Here 10 crystals of space group P4/mmm are searched for a bulk modulus of 71.08 GPa, within 9.00 GPa. PBE runs in GPAW take them one after another. Candidates and their mean nearest-neighbour distance, from earlier calculations:

```
candidate  mean nearest-neighbour distance (Å)
CsBaBr2Cl                                 3.35
CsSnICl2                                  3.12
CuRe                                      2.59
TiPbTeO2                                  2.38
BaSrHf2O6                                 2.26
ZnNi                                      2.52
NaBi                                      3.45
InAu                                      2.98
CoCu                                      2.47
TaVC2                                     2.17
```

The choice rests on earlier results for crystals of space group P4/mmm. There, the bulk modulus is mostly lower where the mean nearest-neighbour distance is larger.

The first candidate is CuRe. Its bulk modulus comes out as 242.47 GPa. The last result is above the target, so the search moves to a larger mean nearest-neighbour distance. CsBaBr2Cl, with 3.35 Å, gives 15.30 GPa. A straight line through the last two results puts the target at a mean nearest-neighbour distance of about 3.16 Å. Closest among those left is CsSnICl2 (3.12 Å), which gives 19.94 GPa. Too low. A crystal with a smaller mean nearest-neighbour distance comes next: InAu, at 2.98 Å. It gives 72.06 GPa. With this result, the crystal sought is identified.